A search over pressure for a target volume per atom in Co4NiGe (P-6m2)

Aim of this experiment: find the pressure that brings the volume per atom of Co4NiGe (P-6m2) to 10.731 Å³ (tolerance 0.020 Å³). Method: PBEsol, as implemented in GPAW. For this question, only the settings 0, 2.5, 5 and 7.5 GPa are open to us in the runs.

Run 1 is made at 0 GPa. Result: 10.973 Å³. Known from physics: pressure lowers the volume per atom. With the current value too high, the search moves to 2.5 GPa and obtains 10.851 Å³. A straight line through the last two runs reaches the target at about 5.0 GPa. The nearest available setting is 5 GPa, which gives 10.737 Å³. This lies within the tolerance around the target of 10.731 Å³, so the search ends after three runs.

The following table summarises the runs in the sequence in which they were performed.

| pressure (GPa) | volume per atom (Å³) |
|---|---|
| 0 | 10.973 |
| 2.5 | 10.851 |
| 5 | 10.737 |